**Which of the crystals of two elements has the wanted bulk modulus**

Which of 11 crystals of two elements comes to a bulk modulus of 89.3 GPa, within 6.0 GPa, is found by calculating the candidates one after another with BEEF-vdW in VASP.

The starting point is the volume per atom of each candidate, which earlier calculations have already supplied:

| candidate | structure | volume per atom (Å³) |
|---|---|---|
| BiO2 | I4_1/amd | 18.4 |
| TaPd | P4/mmm | 16.6 |
| Ti3Cu | Pm-3n | 15.7 |
| TaRh | P4/mmm | 16.0 |
| AlFe | CsCl type | 11.9 |
| PtSe | rock salt | 19.0 |
| CaTe | zinc blende | 45.7 |
| TiCu3 | Cu3Au type | 13.8 |
| Ti3Pd5 | P4/mmm | 15.9 |
| TiNi3 | Cu3Au type | 11.9 |
| AlTe | rock salt | 25.6 |

For crystals of two elements, earlier results suggest a useful rule: where the volume per atom is larger, the bulk modulus is mostly lower. This helps decide which candidate to try.

We start with TiNi3. Its bulk modulus is 182.9 GPa.

The last result lies above the target, which calls for a larger volume per atom. The candidate AlTe, at 25.6 Å³, yields 47.8 GPa.

A linear estimate from the two latest results suggests a volume per atom of roughly 21.4 Å³. Among those not yet tried, PtSe is nearest, with 19.0 Å³. Its result is 116.2 GPa.

That is where the search ends without a match. Judging by the results so far and the rule that guided the search, the crystal we are after should have a volume per atom between 19.0 Å³ and 25.6 Å³, yet none of the candidates not yet tried falls in that range. The closest result, 116.2 GPa, came from PtSe.